The target is an elastic constant C12 of 32.7 GPa, with a tolerance of 4.0 GPa, and the candidates are 16 crystals of four elements. Their elastic constant C12 is calculated individually with r2SCAN in the unnamed code.

From earlier calculations, the mean nearest-neighbour distance of the candidates is as follows.

```
candidate   structure  mean nearest-neighbour distance (Å)
ThLaRu6B4      P6/mmm                                2.350
Zr3HfAl2C2       P3m1                                2.472
AlInCu2O4       P-3m1                                1.897
Nb4Al2CN        P-3m1                                2.351
Al2InBiAs2       P3m1                                2.569
ZnCd5Se3S3       P3m1                                2.533
GaIn5SbN5        P3m1                                2.158
ZrHfAsC        P4/mmm                                2.547
Ca6AuSiN2       Fm-3m                                2.597
AlCu2AgTe4      I-42m                                2.590
Hf2TiC2N         P3m1                                2.232
LuGa2InO6       P-3m1                                1.989
LiAgB2C2        P-3m1                                1.910
K2ZnCdP2        P-6m2                                2.798
RbPb2AsBr2      P-6m2                                3.200
TaWSi2Ge2        P4mm                                2.660
```

Among crystals of four elements, a larger mean nearest-neighbour distance has mostly gone with a lower elastic constant C12 in earlier results, and the choice is made accordingly.

The first candidate is Al2InBiAs2, whose elastic constant C12 comes out as 37.1 GPa. The value lies above the target. Choosing a larger mean nearest-neighbour distance, the next candidate is Ca6AuSiN2 at 2.597 Å, giving 34.7 GPa. Since this crystal matches the target of 32.7 GPa, the search concludes with it.